Among 14 crystals that contain scandium, I looked for one with a volume per atom of 16.5 Å³, within 0.6 Å³. I calculated the volume per atom with LDA in VASP, one candidate at a time.

For all candidates the mean atomic mass was known beforehand, as listed here.

| candidate | structure | mean atomic mass (u) |
|---|---|---|
| ScAlN2 | Pmmn | 25 |
| LaY2ScSi4O14 | C2 | 32 |
| YSc3AlN5 | Cm | 32 |
| YScO3 | P3m1 | 36 |
| ScTi6V | P-6m2 | 48 |
| Sc2TaNbO8 | P-1 | 41 |
| ScGeBiTe4 | I-4m2 | 120 |
| YScO3 | R3c | 36 |
| KScO2 | R-3m | 29 |
| Sc2InN3 | I4/mmm | 41 |
| Sc2GeTe2Se2 | I-4m2 | 82 |
| ScAlN2 | P4/mmm | 25 |
| Sc2Ge2O5 | P-3m1 | 35 |
| Sc6In2CN | Fm-3m | 53 |

In my earlier results for crystals that contain scandium, those with a higher mean atomic mass mostly also have a larger volume per atom. I used this to guide the choice, but only within crystals that contain scandium.

1. The search began with Sc2GeTe2Se2, which gave a volume per atom of 24.5 Å³.
2. Since the result was too high, the next candidate needed a lower mean atomic mass. I chose ScTi6V, with 48 u, and got 16.2 Å³.

The value is close enough to 16.5 Å³, so this crystal is the one I wanted, found after two runs.